Tuning the minimum direct gap of ZrGeO4 (Pmn2_1) by biaxial strain in the (100) plane

We searched for the biaxial strain in the (100) plane that brought the minimum direct gap of ZrGeO4 (Pmn2_1) to 2.80 eV, to within 0.03 eV, using r2SCAN calculations in VASP. Only a fixed set of settings was available for the simulations: -1.5, 0, +1.5 and +3 %.

A first calculation at +3 % yielded 2.27 eV.

Since the first run, at one end of the settings, had landed too low, the remaining candidates all lay on one side of it. The calculation at 0 % followed and returned 2.60 eV.

A linear estimate from the last two runs put the target near −1.8 %, so the run was made at −1.5 %, the closest setting available. It gave 2.80 eV.

The value was within the tolerance of the target, which ended the search after three runs.

For reference, the runs appear below in the sequence in which they were performed.

| strain (%) | minimum direct gap (eV) |
|---|---|
| 3 | 2.27 |
| 0 | 2.60 |
| −1.5 | 2.80 |